We look among 10 crystals that contain molybdenum for one with a density of states near the Fermi level of 0.387 states/eV per atom, within 0.030 states/eV per atom. The density of states near the Fermi level is calculated for one candidate at a time, with r2SCAN+SOC in the unnamed plane-wave code. The volume per atom of the candidates, from earlier calculations, is listed below.

| candidate | structure | volume per atom (Å³) |
|---|---|---|
| NbMo | Cmmm | 16.665 |
| TiMo | Cmmm | 15.806 |
| Mo2P3 | P-6m2 | 15.576 |
| PtMo | Pmma | 15.104 |
| Mo4C3 | Cmmm | 11.157 |
| Nb3Mo | Fm-3m | 17.271 |
| TiTaMo2 | Heusler | 16.188 |
| TaMoC2 | R3m | 13.323 |
| Ta3MoSi2 | Fmm2 | 15.620 |
| WMoSiC | Pmm2 | 12.869 |

Among crystals that contain molybdenum, those with a larger volume per atom mostly have a higher density of states near the Fermi level, according to earlier results. The search uses this trend.

First, TiTaMo2: the density of states near the Fermi level is 1.181 states/eV per atom. Since the value is too high, we try Mo4C3. Its volume per atom of 11.157 Å³ is smaller. The result is 0.406 states/eV per atom. The tolerance is met. The search is complete after two runs.